**Minimum direct gap of GaSe (P-6m2) as a function of number of layers**

Which number of layers brings the minimum direct gap of GaSe (P-6m2) to 1.738 eV? We accept results within 0.050 eV. Each run is done with GPAW at the r2SCAN+D3(BJ) level. The geometries come from an earlier relaxation with PBE+D3(BJ). Runs are only possible at 1, 2, 3 and 4 layers.

We start at 1 layer. The result is 2.626 eV. Run one sat at the edge of the available settings. The value it gave was too high. So the search can only move one way from here. Next up is 3 layers, which gives 1.712 eV. The result falls within the tolerance. The search is done, with two runs in total.